We want to find, among 9 crystals of space group I4/mmm that contain oxygen, one with a density of 5.164 g/cm³, give or take 0.200 g/cm³. Candidates are calculated one after another with WC in SIESTA 5.4.2.

The table below gives the mean atomic mass of each candidate, which is already known.

| candidate | mean atomic mass (u) |
|---|---|
| Ti2N2O | 27.9 |
| InCd2SbO2 | 82.2 |
| Zr2N2O | 45.3 |
| Hf2N2O | 80.2 |
| SrO2 | 39.9 |
| Mg3Sn2As2O2 | 54.7 |
| PdPb3O4 | 99.0 |
| Bi2SeO2 | 105.8 |
| Ba2ZrO4 | 61.4 |

In earlier work on crystals of space group I4/mmm that contain oxygen, the density has generally been higher where the mean atomic mass is higher, so we pick candidates with that in mind. A first calculation, for Zr2N2O, yields a density of 4.252 g/cm³. Too low, then, so we look for a higher mean atomic mass and pick Mg3Sn2As2O2 (54.7 u). The result is 5.040 g/cm³. The result meets the target of 5.164 g/cm³, so this is the crystal we wanted.